At which biaxial strain in the (0001) plane does the strain normal to the plane of NbFeS4 (P-6m2) reach 0.6 %, within 0.1 %? PBE+D3(BJ) calculations in GPAW answer this. Calculations are available only at -1.5, -0.75, +0.75 and +1.5 %.

The search starts at +1.5 %, which gives −0.6 %. So far the result is too low. Because a crystal that is stretched in a plane usually gets thinner across it, the search moves to +0.75 %. The result there is −0.3 %. The linear estimate from the last two runs is about −1.50 %. The closest setting available is −1.5 %, which gives 0.6 %. The result lies close enough to 0.6 %, within the tolerance, and the search is complete.